# Finding a target longitudinal speed of sound among crystals of space group Cm

Using SevenNet-0 in SevenNet, the longitudinal speed of sound was calculated for one candidate at a time, to find which of 17 crystals of space group Cm reaches 5.34 km/s, within 0.20 km/s. Below, each candidate is listed with its mean nearest-neighbour distance as found in earlier calculations.

```
candidate    mean nearest-neighbour distance (Å)
Hg5Se2S3                                  2.6214
AlGa3S6                                   2.3253
Al3InBP5                                  2.2486
NiPd2Sb4                                  2.6559
TiSiC2                                    1.9374
Al3InSn2O8                                1.9246
ScTa2GaO8                                 1.9111
TiAu4Pt4                                  2.7671
Sc5InO9                                   2.0924
Al2Ga9InN12                               1.9463
YSc2InO6                                  2.0905
Mg3Zn2CdO6                                2.0117
Al2In3As2P3                               2.4767
MoAsP                                     2.4438
YAlInN3                                   2.0382
Si5Ge3Sn2                                 2.4495
CoNi2RuSi8                                2.3209
```

Within crystals of space group Cm, the mean nearest-neighbour distance and the longitudinal speed of sound have mostly moved in opposite directions in earlier results: a larger mean nearest-neighbour distance, a lower longitudinal speed of sound. That helps decide where to look.

The first candidate is TiSiC2, whose longitudinal speed of sound comes out at 8.78 km/s. The result lies above the target. We therefore moved to a larger mean nearest-neighbour distance and tried Hg5Se2S3 (2.6214 Å), which gives 2.86 km/s. Drawing a straight line through the two most recent results gives a mean nearest-neighbour distance of roughly 2.3349 Å. Among those left, AlGa3S6 (2.3253 Å) is nearest, and its result is 5.23 km/s. The search is finished: this is the crystal that was sought, found after three runs.